This report follows a search among 15 crystals that contain arsenic. The target is a volume per atom of 27.50 Å³ within 0.60 Å³, and we calculate each candidate with PET-MAD-S 1.6 in UPET 0.3.1. Each candidate comes with a known mean atomic mass, listed below.

| candidate | structure | mean atomic mass (u) |
|---|---|---|
| Ga2InSbAsP | Pmm2 | 80.3 |
| Pb6As3P | R-3m | 149.9 |
| AlIn5As6 | P3m1 | 87.6 |
| SrCuAs | P6_3/mmc | 75.4 |
| Ga2In2AsN3 | Pmm2 | 60.8 |
| TaNbAs2O10 | Pm | 41.7 |
| Na4Ag2SbAs | Amm2 | 63.0 |
| Al2In4As5N | Cm | 75.2 |
| In5As2P3 | R3m | 81.7 |
| K2ZnCdAs2 | P-6m2 | 67.6 |
| TaPb2AsO6 | Fm-3m | 76.6 |
| Al2Ga5InAs8 | Cm | 69.8 |
| GaIn2As2P | I-4m2 | 80.0 |
| In2AsP | Pca2_1 | 83.9 |
| AlIn2As2N | Imm2 | 70.1 |

Among crystals that contain arsenic, a higher mean atomic mass mostly goes with a larger volume per atom, according to earlier results. The search uses this to pick candidates.

We start with Al2In4As5N, which gives 23.86 Å³.

We are below the target and move to a higher mean atomic mass: In2AsP, at 83.9 u, yields 24.87 Å³.

The last value lies below the target, so the next candidate needs a higher mean atomic mass. We choose AlIn5As6 (87.6 u), which gives 27.46 Å³.

The result identifies this crystal as the one sought, which completes the search.